For GaCuSeS (Cc), we search for the thickness of a film with (010) faces that yields an electron affinity of 3.702 eV within 0.030 eV, running PBEsol calculations in GPAW. We restrict the runs to 3.8, 7.7, 11.5 and 15.4 Å, and no intermediate settings are computed.

Starting at 7.7 Å, we find 4.051 eV. The first value is too high, but the way down is not yet clear. A run at 3.8 Å gives 3.695 eV. With this result inside the tolerance, the search concludes.